### Matching a target transverse strain in BaSrTi2O6 (Amm2) by varying the strain along [100] under uniaxial stress

Which strain along [100] under uniaxial stress gives BaSrTi2O6 (Amm2) a transverse strain of 0.193 %, within 0.040 %? To find out, we ran PET-MAD-S 1.6 calculations in UPET at several settings. Only the settings -1, -0.5, +0.5 and +1 % were available for the runs.

A first calculation at +1 % gives a value of -0.327 %.

Because a crystal that is stretched in one direction usually shrinks across it, a result that is too low tells us which side of the range to try next. We therefore choose -0.5 % and obtain 0.186 %.

The search is therefore complete after two runs.